Density of states near the Fermi level of Hf3Ge2 (P4/mbm) as a function of thickness of a film with (100) faces

The density of states near the Fermi level of Hf3Ge2 (P4/mbm) depends on the thickness of a film with (100) faces. The setting at which it reaches 1.271 states/eV per atom, within 0.030 states/eV per atom, is located here by calculations with r2SCAN in VASP. These calculations start from structures that had been relaxed with PBEsol. The available settings are restricted to 3.5, 7.1, 10.6 and 14.2 Å, and no intermediate values can be computed.

A first calculation at 14.2 Å yields 0.672 states/eV per atom. The search began at a setting at the edge of the range, where the value proved too low. This leaves settings on a single side, of which 10.6 Å comes next. Its result is 0.736 states/eV per atom. Although the change moved toward the target, it fell short, so the search proceeds further, to 7.1 Å. The result there is 0.977 states/eV per atom. Since the last result approached the target without reaching it, the setting is moved further on, to 3.5 Å, yielding 1.264 states/eV per atom. The deviation from the target is within the tolerance, and the search ends here.